At what biaxial strain in the (010) plane does the mean nearest-neighbour distance of AlNiCu2 (P2/m) reach 2.504 Å, to within 0.003 Å? We answer this with calculations using PBEsol in GPAW 26.7.0. We can carry out runs at 0, +1.2, +2.4 and +3.6 % and at no other settings.

The search opens with a run at 0 %, which gives 2.486 Å.
So far the value is too low. Physics gives a clear hint here: stretching a crystal usually moves its atoms apart. Following that hint, we move to +2.4 % and obtain 2.511 Å.
The last two points, joined by a straight line, reach the target at about +1.7 %. At +1.2 %, the nearest setting, the result is 2.498 Å.
The search ends without a match. Of the two neighbouring settings +1.2 % and +2.4 %, whose results enclose 2.504 Å, +1.2 % comes closest with 2.498 Å, though still outside the tolerance. If we draw a straight line between the two results, it meets the target at about +1.8 %.